## The biaxial strain in the (0001) plane that gives SiC (P6_3mc) a chosen density

At which biaxial strain in the (0001) plane does SiC (P6_3mc) have a density of 3.359 g/cm³, to within 0.020 g/cm³? We address this with PBE calculations in VASP 6.6.1. Runs were possible only at the settings -3, -1.5, 0, +1.5 and +3 %.

The starting point is -1.5 %. It gives 3.259 g/cm³. The result so far is too low. It is known that stretching a crystal usually lowers its density. The next run therefore uses -3 %. It gives 3.350 g/cm³. This is close enough to the target value of 3.359 g/cm³. The search therefore ends.